### Finding the strain along [010] under uniaxial stress at which NiRuWMo (Pmm2) reaches a target volume per atom

For NiRuWMo (Pmm2), we look for the strain along [010] under uniaxial stress that brings the volume per atom to 13.98 Å³, allowing a deviation of 0.01 Å³, and we do so by running r2SCAN calculations in VASP. Here the choice is limited: a run can be performed at -1.6, -0.8, 0, +0.8 and +1.6 %, and at no other setting.

Our first run is made at 0 % and returns 13.94 Å³. To correct a value that is too low, we use the fact that stretching a crystal usually gives it more volume. It points to +1.6 % as the next setting, for which we find 14.03 Å³.

A straight line through the last two runs reaches the target at about +0.71 %. The nearest available setting is +0.8 %, which gives 13.98 Å³. Since this is within the tolerance of the target, the search ends at this point.